The question was at which biaxial strain in the (0001) plane the maximum zone-centre phonon frequency without LO shift of SiC (wurtzite) reached 1000.5 cm⁻¹, within 2.0 cm⁻¹. It was answered with Vashishta calculations in LAMMPS. Runs were available for -1.5, -0.75, 0, +0.75 and +1.5 %, and only for these.

A first run was made at -1.5 %. It gave 1027.6 cm⁻¹. Next came -0.75 %, which gave 1018.5 cm⁻¹. It was chosen because the first run, made at an extreme setting, had given a value that was too high, leaving settings on one side only. A straight line through the last two runs reached the target at about +0.73 %. The nearest available setting was +0.75 %, which gave 1000.8 cm⁻¹. The search ended here, since the result was within the tolerance.